Worked exercise: finding the biaxial strain in the (001) plane that gives LuAlGa2O6 (Cm) a chosen mean nearest-neighbour distance

Exercise: find the biaxial strain in the (001) plane for which the mean nearest-neighbour distance of LuAlGa2O6 (Cm) equals 1.8876 Å to within 0.0010 Å. We use PBE, as implemented in VASP. Only the settings -3, -1.5, 0, +1.5 and +3 % are available for the calculations.

Start with a run at 0 %. This gives 1.8751 Å.
The value so far is too low. We know that stretching a crystal usually moves its atoms apart. This tells us which side to search. The next setting is +3 %, and it gives 1.8869 Å.
The value matches the target within the tolerance. The search is complete after two runs.